The task in this entry is to find the pressure at which the Fermi velocity of CoRuSi2 (P4/mmm) comes to 3.872 ×10⁵ m/s, with a tolerance of 0.006 ×10⁵ m/s. I use PBEsol in GPAW. The available settings are limited to 0, 3, 6, 9 and 12 GPa. No other settings can be run.

I start at 12 GPa and obtain 3.993 ×10⁵ m/s.

The first run used a setting at one end of the available range, and its result was too high. Only the settings on one side of it are left, so I run 9 GPa next. It gives 3.957 ×10⁵ m/s.

A straight line through the last two runs reaches the target at about 1.9 GPa. The nearest setting available is 3 GPa, which gives 3.898 ×10⁵ m/s.

From the last two runs, a straight line points to about 0.4 GPa. At 0 GPa, the nearest available setting, the result is 3.875 ×10⁵ m/s.

With this value inside the tolerance, the search is complete after four runs.